Question: what thickness of a film with (100) faces gives Cd4HgTe5 (I-4) a minimum direct gap of 0.77 eV, within 0.05 eV? Runs at several settings with PBEsol in the unnamed plane-wave code answer it. The available settings are 5.1, 10.3, 15.4 and 20.5 Å. Runs at other values are not possible.

The first run, at 5.1 Å, gives 1.73 eV. Next run: 15.4 Å, which gives 0.75 eV. It was chosen because the first run used a setting at one end of the range and gave too high a value, so all remaining candidates lie on one side. Since this lies within the tolerance, the setting is accepted and the search ends.